The question is which of 11 films with (110) faces has an electron affinity of 4.08 eV, within 0.07 eV. The electron affinity is calculated with LDA in GPAW, one candidate at a time. The atomic positions and cell shapes had been optimized beforehand with PBEsol. For each candidate, the band gap had already been calculated. These values are as follows.

<table>
<tr><th>candidate</th><th>crystal structure</th><th>film</th><th>band gap (eV)</th></tr>
<tr><td>TlI(110)</td><td>–</td><td>15 Å, Tl at the surface</td><td>1.5</td></tr>
<tr><td>MgWO4(110)</td><td>I4_1/amd</td><td>7.1 Å</td><td>3.6</td></tr>
<tr><td>Ge2SnPb3Te6(110)</td><td>–</td><td>10 Å, Ge at the surface</td><td>0.4</td></tr>
<tr><td>Ta2O5(110)</td><td>Cmmm</td><td>11.1 Å</td><td>2.3</td></tr>
<tr><td>CsTlICl(110)</td><td>P4mm</td><td>6.8 Å</td><td>3.2</td></tr>
<tr><td>GaAlAs2(110)</td><td>Pmn2_1</td><td>10.8 Å</td><td>0.9</td></tr>
<tr><td>InAlN2(110)</td><td>I-42d</td><td>5.0 Å</td><td>0.7</td></tr>
<tr><td>SiO2(110)</td><td>C222_1</td><td>8.7 Å</td><td>5.6</td></tr>
<tr><td>HgTe(110)</td><td>–</td><td>12 Å, Te at the surface</td><td>0.4</td></tr>
<tr><td>MgCdTe2(110)</td><td>I-42d</td><td>9.1 Å</td><td>1.9</td></tr>
<tr><td>SnS(110)</td><td>Pnma</td><td>3.8 Å</td><td>0.8</td></tr>
</table>

Among films with (110) faces, a larger band gap has in earlier results mostly gone with a smaller electron affinity, which served as a guide in choosing the next candidate. For SiO2(110), the first crystal calculated, the electron affinity is 2.74 eV. This is too low, so a crystal with a smaller band gap is taken next: CsTlICl(110), with a band gap of 3.2 eV. It gives 1.96 eV. The value for CsTlICl(110) departs from the expected trend, and the band gap is therefore not all that counts. As the value is below the target, Ge2SnPb3Te6(110) is chosen next for its smaller band gap of 0.4 eV, and it gives 4.42 eV. A linear estimate from the two latest results places the target near a band gap of 0.8 eV. The nearest remaining crystal is SnS(110) (0.8 eV), which yields 4.53 eV. For SnS(110), the value went in the opposite direction to that expected, so the band gap alone does not determine the outcome. Since the value exceeds the target, the next candidate is TlI(110), whose band gap is larger at 1.5 eV. Its result is 4.05 eV. This crystal is therefore the one that was sought, and the search ended there.